For Si (diamond), the task is to find the biaxial strain in the (111) plane at which the strain normal to the plane comes to 1.2 %, give or take 0.1 %. The runs were done with PBEsol in VASP. One thing to be aware of is that the setting cannot be varied freely. Runs are possible at -2.4, -1.2, +1.2 and +2.4 % and at no other values.

I started at -1.2 %, which gives 0.6 %.

The current result is too low, and a crystal that is stretched in a plane usually gets thinner across it. Putting those two together, the next setting to try was -2.4 %. It gave 1.2 %.

Since this is within the tolerance, the search is finished, with two runs in total.